Which of 10 crystals that contain aluminium has a band gap of 1.77 eV, within 0.08 eV? The band gap is calculated with r2SCAN+D3(BJ) in GPAW 26.7.0, one candidate at a time. The geometries are those obtained by relaxing each crystal with HSE06. The mean atomic mass of each candidate is already known and is listed below.

\begin{tabular}{lrr}
\hline
candidate & structure & mean atomic mass (u) \\
\hline
Al2GaAg3S6 & P31m & 53 \\
AlGa2Ag3S6 & P31m & 57 \\
AlAg2BSe4 & I-4 & 71 \\
AlAu2BSe4 & I-4 & 93 \\
AlAuS2 & I-42d & 72 \\
LaLuAl2O6 & P-3m1 & 46 \\
AlAgS2 & P3m1 & 50 \\
Na2AlBSe4 & I-4 & 50 \\
Al2AgAuS4 & I-4 & 61 \\
AlAgS2 & I-42d & 50 \\
\hline
\end{tabular}

The choice of candidate rests on a trend from earlier results for crystals that contain aluminium. Those with a higher mean atomic mass mostly show a smaller band gap.

Starting with AlAgS2 (I-42d), the band gap comes out as 2.46 eV.

This is too high, so the next candidate has a higher mean atomic mass: Al2AgAuS4, at 61 u. It gives 1.81 eV.

That meets the tolerance. The search ends here after two runs.